### A wanted mean nearest-neighbour distance for HfN (rock salt) by adjusting the strain along [001] under uniaxial stress

Sought: the strain along [001] under uniaxial stress that brings the mean nearest-neighbour distance of HfN (rock salt) to 2.247 Å, within 0.001 Å. Each run uses PBEsol in the unnamed plane-wave code. The available settings are 0, +1, +2 and +3 %. No other setting can be run.

First, 0 %: the run gives 2.251 Å. The first run used the setting at one end of the range, and its result was too high. Only settings on one side remain, so the next run used +1 %, which gave 2.247 Å. That result is within the tolerance, and the search stops after two runs.